### Identifying a crystal with a specified effective hole mass among crystals of space group C2/m

We sought the crystal among 10 crystals of space group C2/m whose effective hole mass is 0.74 mₑ, within 0.03 mₑ. The effective hole mass was calculated for one candidate at a time with r2SCAN in VASP. The calculations used structures that had previously been relaxed with r2SCAN+D3(BJ).

Earlier calculations provide the band gap for every candidate. These values are given in the following table.

| candidate | band gap (eV) |
|---|---|
| HfSn2S6 | 1.037 |
| InSe | 1.368 |
| ZrHf2Se2S4 | 1.069 |
| ZrHf4Se10 | 0.770 |
| Bi2Sb4Te3Se6 | 0.595 |
| TiSn2S6 | 0.614 |
| WMoTeSe3 | 0.827 |
| ZrMo2O8 | 3.322 |
| GaSe | 1.065 |
| AsPTe3 | 0.344 |

For crystals of space group C2/m, earlier results indicate that the effective hole mass is mostly larger where the band gap is larger. The choice of candidates follows this trend.

ZrHf4Se10 was calculated first and gave an effective hole mass of 0.54 mₑ.

To raise the result, the next candidate needed a larger band gap. HfSn2S6, with 1.037 eV, gave 0.76 mₑ.

It is therefore the crystal that was looked for. The search required two runs.